Screening of crystals that contain titanium by density of states near the Fermi level

Calculations with rev-vdW-DF2 in CP2K were performed for one candidate at a time, in order to identify among 11 crystals that contain titanium one whose density of states near the Fermi level is 0.52 states/eV per atom, within 0.03 states/eV per atom. The crystal structures had previously been relaxed with PBE. Each candidate's mean atomic mass, known beforehand, is shown below.

```
candidate  structure  mean atomic mass (u)
Hf2Ti2CN        Cmmm                    80
Hf2Ti2CN3       R-3m                    63
Ti3Pt          Pm-3n                    85
ZrHfTiN3        P3m1                    60
TiW2            Cmmm                   139
TiWSi4          F222                    57
TiGaSb          Fdd2                    80
Zr3Ti2N5        C2/m                    44
TiSi            Pnma                    38
ZrTi2N3        P-3m1                    38
TiNbSi4         F222                    42
```

Earlier results for crystals that contain titanium show that those with a higher mean atomic mass mostly have a higher density of states near the Fermi level. This relation was used to guide the choice of candidates.

A value of 0.31 states/eV per atom was obtained for the first candidate, TiSi. Too low a result led to the choice of a crystal with a higher mean atomic mass, namely TiWSi4 (57 u), which yielded 0.33 states/eV per atom. A crystal with a higher mean atomic mass was needed after this low value, and Hf2Ti2CN, at 80 u, was calculated, giving 0.53 states/eV per atom. This crystal is thus the one that was looked for, and no further candidates were calculated.